### Finding among crystals that contain yttrium a crystal with a given minimum direct gap

This search looks among 11 crystals that contain yttrium for one whose minimum direct gap equals 2.0 eV, within 0.1 eV. Candidates are calculated one after the other with AM05 in SIESTA.

For each candidate, the mean nearest-neighbour distance is already known from previous calculations and is listed below.

| candidate | mean nearest-neighbour distance (Å) |
|---|---|
| YTlSe2 (R-3m) | 2.9698 |
| YCuO2 (P6_3/mmc) | 1.9330 |
| YF3 (ReO3 type) | 2.1747 |
| YHSe (P-6m2) | 2.4423 |
| YNbO4 (P2/c) | 1.9726 |
| Ba2YNbO6 (Fm-3m) | 2.2175 |
| Y2CdSiO6 (R-3) | 1.9400 |
| YAgTeS (Pmm2) | 2.6610 |
| Y2Al3N5 (R-3m) | 2.1684 |
| Y2Ga3N5 (R-3m) | 2.2284 |
| Y2In3N5 (R-3m) | 2.3758 |

In earlier results for crystals that contain yttrium, the minimum direct gap mostly falls as the mean nearest-neighbour distance rises, so that a larger mean nearest-neighbour distance goes with a smaller minimum direct gap. The candidates are chosen accordingly.

For the first candidate, YF3, the calculation gives 8.1 eV. Since the value is too high, a candidate with a larger mean nearest-neighbour distance is chosen next. This is YTlSe2, whose mean nearest-neighbour distance is 2.9698 Å, and its result is 2.0 eV. With this result inside the tolerance, the crystal is identified, and the workflow stops after two runs.